For TiWO5 (Pm), the task is to find the pressure at which the lattice parameter b comes to 3.6656 Å, give or take 0.0020 Å. The runs were done with PBEsol in Quantum ESPRESSO. Since the calculations can only be done at 0, 2.5, 5 and 7.5 GPa, the question really comes down to which of these settings gets closest.

At 0 GPa, the starting point, the result is 3.7031 Å. The current result is too high, and pressure usually shortens the lattice parameters. Putting those two together, the next setting to try was 5 GPa. It gave 3.6781 Å. The last two points, joined by a straight line, hit the target at about 7.5 GPa. The nearest setting to that is 7.5 GPa, which comes out at 3.6650 Å. This is close enough to the target of 3.6656 Å, and the search ends after three runs.

Here are the same runs again as a table, in the order they were done.

```
pressure (GPa)   b (Å)
0               3.7031
5               3.6781
7.5             3.6650
```